This section determines the share of P replaced by As at which the band gap of GaPO4 (P3_121) reaches 4.29 eV, within 0.06 eV, using r2SCAN calculations in the unnamed plane-wave code. Runs can be carried out at 0, 33.3, 66.7 and 100 %, and at no other setting.

At 100 %, the initial run gives 4.13 eV.
The value from the first run, made at the end of the available range, is too low. The search accordingly moves to the settings that remain on one side, beginning with 33.3 %, which gives 4.65 eV.
By a linear estimate through the last two points, the target lies at about 79 %. The next run therefore uses 66.7 % and gives 4.32 eV.
This is within the tolerance, and the search ends after three runs.